For TiAl (P4/mmm), find the pressure at which the lattice parameter c comes to 3.9782 Å within 0.0040 Å. Each run is a calculation with PBEsol in the unnamed plane-wave code. Only the following settings are available: 0, 2, 4, 6 and 8 GPa.

A first calculation at 4 GPa yields 3.9883 Å.

So far the result is too high, and pressure usually shortens the lattice parameters. This points to 8 GPa as the next setting. It gives 3.9512 Å.

The straight line through the last two points meets the target near 5.1 GPa. Next, then, is 6 GPa, with 3.9690 Å.

Neither 4 GPa nor 6 GPa gives a result within the tolerance, although the target of 3.9782 Å lies between them and no setting exists in between. The nearer one is 6 GPa, which gives 3.9690 Å. Interpolating linearly, the target would be reached at about 5.0 GPa.